This exercise looks for a minimum optical phonon frequency of 97.4 cm⁻¹, within 4.0 cm⁻¹, among 14 crystals of four elements. Candidates are run one after the other with PET-OMAD-S in UPET 0.3.1. For each candidate the bulk modulus is already known from previous calculations, as shown below.

| candidate | bulk modulus (GPa) |
|---|---|
| ZnIn2SnN4 (Pm) | 132.75 |
| TiMoCN (P4/mmm) | 262.48 |
| Al2In6AsN7 (Cm) | 122.31 |
| Al3Ga3Sb5P (P3m1) | 52.34 |
| NbSiGeC (P3m1) | 122.18 |
| Ta2NbCN2 (P-6m2) | 294.77 |
| Y3Sc2InP6 (P3m1) | 89.10 |
| Al2In4SbAs5 (Cm) | 54.84 |
| AlGaInN3 (P3m1) | 164.43 |
| SrZnAsF (P4/nmm) | 56.61 |
| BaHfInSi2 (Cmmm) | 58.61 |
| Al3In3PN5 (P3m1) | 133.29 |
| ZrHfTiN3 (Imm2) | 241.99 |
| TiAlAgIr (F-43m) | 175.99 |

Earlier results for crystals of four elements suggest a rule. Those with a higher bulk modulus mostly show a higher minimum optical phonon frequency, and this steers the choice.

The search begins with Al2In6AsN7, which gives 38.0 cm⁻¹. Since the value is below the target, the next choice is ZrHfTiN3, whose bulk modulus is higher at 241.99 GPa. The result is 151.9 cm⁻¹. The last two results, joined by a straight line, point to a bulk modulus near 184.72 GPa. Running TiAlAgIr, whose bulk modulus of 175.99 GPa is the nearest among those left, gives 95.8 cm⁻¹. The search ends with this crystal, which meets the target after three runs.